It is asked which of 12 point defects in crystals that contain copper has a change in volume per atom of 2.042 %, within 0.200 %. The change in volume per atom is calculated with SevenNet-l3i5+D3(BJ) in SevenNet for one candidate at a time.

The distance to the site's neighbours of each candidate is known from earlier calculations and is listed in the table below.

| candidate | crystal structure | defect | mean distance to neighbours (Å) |
|---|---|---|---|
| CuI | P3m1 | Se-doped, cell of 36 atoms | 2.3773 |
| ScAlCu2O4 | P-3m1 | N-doped, cell of 32 atoms | 1.8211 |
| Cu2ZnSnS4 | I-42m | Mn-doped, cell of 32 atoms | 2.3635 |
| VCu3S4 | I-42m | Ti-doped, cell of 32 atoms | 2.2641 |
| GaCuSe2 | I-42d | 25% Tl | 2.6727 |
| Cu2O | Pn-3m | Zn-doped, cell of 24 atoms | 1.8995 |
| Cu6Hg3As4S12 | R3 | P-doped, cell of 25 atoms | 2.3228 |
| CuBC4N4 | P-43m | Al-doped, cell of 40 atoms | 1.8375 |
| Cu2HgSiSe4 | I-4 | Ge-doped, cell of 32 atoms | 2.4203 |
| CuInS2 | I-42d | Ag-doped, cell of 32 atoms | 2.5002 |
| Cu3PS4 | Pmn2_1 | Sb-doped, cell of 32 atoms | 2.5206 |
| GaInCu2O4 | Pnnm | 12.5% Cl | 2.4665 |

Earlier results for point defects in crystals that contain copper show that those with a larger distance to the site's neighbours mostly have a larger change in volume per atom. This is used to guide the choice of candidates. The first candidate is Ti-doped VCu3S4, for which a change in volume per atom of 0.652 % is obtained. Since the value falls short of the target, a candidate with a larger distance to the site's neighbours is chosen, namely Ge-doped Cu2HgSiSe4 (2.4203 Å). The calculation yields 0.754 %. To raise the result, a crystal with a larger distance to the site's neighbours is required, and Sb-doped Cu3PS4, with 2.5206 Å, is selected. It gives 2.400 %. A straight line through the last two points meets the target at a distance to the site's neighbours of about 2.4988 Å. The candidate nearest to this among those left is Ag-doped CuInS2 (2.5002 Å), which gives 1.945 %. The result lies within the tolerance of the target, so this is the crystal that was looked for, and the search is concluded after four runs.